Matching a chosen density within a set of crystals of four elements

We want to find, among 9 crystals of four elements, one with a density of 9.66 g/cm³ give or take 0.10 g/cm³. Each candidate is calculated in turn using CP2K with PBE. We already have the mean atomic mass of all candidates. Here it is:

| candidate | mean atomic mass (u) |
|---|---|
| Zr4Al2SbP (Pm) | 71.4 |
| TaV2SbO10 (P4) | 40.3 |
| Zr2ZnAl2Ni (C2/m) | 60.1 |
| NbWSiGe (Pmm2) | 94.4 |
| Ti3WSi5Ge3 (P2) | 57.1 |
| ScZn3InO6 (R3m) | 41.1 |
| B7As2P3N2 (Imm2) | 24.7 |
| KNaLi2Se2 (P4mm) | 39.0 |
| Sr2HfPbO6 (P4/mmm) | 65.7 |

For crystals of four elements, earlier calculations suggest that mean atomic mass and density tend to rise together. The choice of the next candidate follows this trend. The first candidate is Ti3WSi5Ge3, and its density comes out at 6.41 g/cm³. The result is below the target. Next is NbWSiGe, whose mean atomic mass is higher at 94.4 u, and it comes out at 9.62 g/cm³. That matches 9.66 g/cm³ within the tolerance, so this crystal is the one, found after two runs.